I tried to identify which of 9 crystals that contain germanium has a mean nearest-neighbour distance matching 2.8860 Å within 0.0200 Å. For this I ran rev-vdW-DF2 calculations in Quantum ESPRESSO, one candidate at a time.

The candidates and their known mean atomic mass are given in the following table.

| candidate | structure | mean atomic mass (u) |
|---|---|---|
| BeGeF4 | Pnma | 26 |
| GeBi2Te4 | R3m | 143 |
| Ge2Sn3Pb3C4 | P3m1 | 98 |
| Ge3PbSe4 | I4/mmm | 93 |
| Sc2GeSb2Se7 | P-3m1 | 80 |
| Ge2SeS | Pmc2_1 | 64 |
| CdGeTe2 | I4/mcm | 110 |
| Sc4GeTe7 | P-3m1 | 95 |
| Ge2As2Te5 | P-3m1 | 104 |

I chose the next candidate based on earlier results for crystals that contain germanium, where a higher mean atomic mass usually comes with a larger mean nearest-neighbour distance.

The first candidate I calculated was BeGeF4, and its mean nearest-neighbour distance came out as 1.6193 Å. To bring the result up, I went to Ge2As2Te5, which has a higher mean atomic mass (104 u). Its result was 2.9053 Å. This crystal is the one I was looking for, so the search ended there.